## Reaching a target change in volume per atom in Mg2SiO4 (Pnma) by adjusting the pressure

For Mg2SiO4 (Pnma), the aim is a change in volume per atom of −1.78 %, within 0.20 %. The pressure is varied, and each setting is calculated with PBEsol in GPAW. Calculations are available only at 1.5, 3, 4.5 and 6 GPa.

The initial run is made at 1.5 GPa and gives −1.17 %. The first run used an extreme setting, and its value was too high. Only settings on one side therefore remain. The next run uses 3 GPa. It gives −2.28 %. The settings 1.5 GPa and 3 GPa are neighbours, and their results enclose the target of −1.78 %. Both fall outside the tolerance. Of the two, 3 GPa is closer, with −2.28 %. The target would be reached at about 2.3 GPa on a straight line between them.